At which pressure does the lattice parameter a of LiCuPbN2 (P-4m2) come to 3.65 Å, within 0.01 Å? Calculations with LDA, run in SIESTA, are used to find out. Calculations are available only at 0, 4, 8 and 12 GPa.

At 4 GPa, the first calculation gives 3.70 Å. At this stage the result is too high. It is known that pressure usually shortens the lattice parameters, so the search moved to 8 GPa, which gave 3.68 Å. A straight line through the last two runs reaches the target at about 14.0 GPa. The nearest available setting is 12 GPa, which gives 3.65 Å. This lies within the tolerance, so the search ends here.